Worked exercise: searching crystals of three elements for a given minimum direct gap

We look for a crystal with a minimum direct gap of 0.6 eV, give or take 0.1 eV, among 10 crystals of three elements. The calculations use optB86b-vdW+U in VASP and are done for one candidate at a time. Before these calculations, the structures were relaxed with a different method, PBEsol. The table below lists the candidates with their mean atomic mass, which is already known.

```
candidate         mean atomic mass (u)
HfTi2O6 (P-3m1)                   41.1
Zn5SeS4 (I-4m2)                   53.4
Zr2HfO6 (P-3m1)                   50.8
HfSn2O6 (P-3m1)                   56.9
MnAl2O4 (spinel)                  24.7
Cd5SeS4 (I-4m2)                   76.9
TiSe2O6 (P2_1/c)                  33.5
TaNbO5 (P2_1/m)                   50.6
MnGa2O4 (spinel)                  36.9
Pb5SeS4 (I-4m2)                  124.3
```

Since earlier results for crystals of three elements show the minimum direct gap mostly falling as the mean atomic mass rises, we choose candidates with this in mind.

1. We start with TiSe2O6. The calculation gives 2.9 eV.
2. Too high. We therefore choose Cd5SeS4, whose mean atomic mass is higher (76.9 u), and find 0.9 eV.
3. Since the value is too high, we look for a higher mean atomic mass. Pb5SeS4, at 124.3 u, gives 0.6 eV.

Since this crystal meets the target, the search is finished after three runs.